Sought: a crystal, out of 10 crystals of space group Pmn2_1 that contain oxygen, whose band gap is within 0.2 eV of 1.6 eV. Method: PBEsol. Program: Quantum ESPRESSO. One candidate per run.

For each candidate, the mean nearest-neighbour distance from earlier calculations is as follows.

```
candidate  mean nearest-neighbour distance (Å)
TaNbO4                                  1.9911
TiNbO4                                  1.9715
ScNbO4                                  1.9594
NbWO4                                   1.9823
ZrTiO4                                  1.8845
TiRuO4                                  1.9416
HfTiO4                                  1.8837
AlHO2                                   1.3633
Li3VO4                                  1.8032
TaNbO5                                  1.8762
```

In earlier results for crystals of space group Pmn2_1 that contain oxygen, mean nearest-neighbour distance and band gap mostly move in opposite directions, with a larger mean nearest-neighbour distance corresponding to a smaller band gap. Candidates are chosen accordingly. The first candidate is TiNbO4. Its band gap comes out as 0.0 eV. Too low. Moving to a smaller mean nearest-neighbour distance, Li3VO4 (1.8032 Å) is calculated next and gives 4.0 eV. The straight line through the two latest results reaches the target near a mean nearest-neighbour distance of 1.9042 Å. The nearest candidate left is ZrTiO4, at 1.8845 Å, which gives 3.3 eV. Above target, so the next choice is ScNbO4, with a larger mean nearest-neighbour distance of 1.9594 Å. It yields 2.6 eV. Search ended without a match. From the results obtained and the search rule, the wanted crystal should have a mean nearest-neighbour distance between 1.9594 Å and 1.9715 Å. No untried candidate falls in this interval. Closest result: ScNbO4, with 2.6 eV.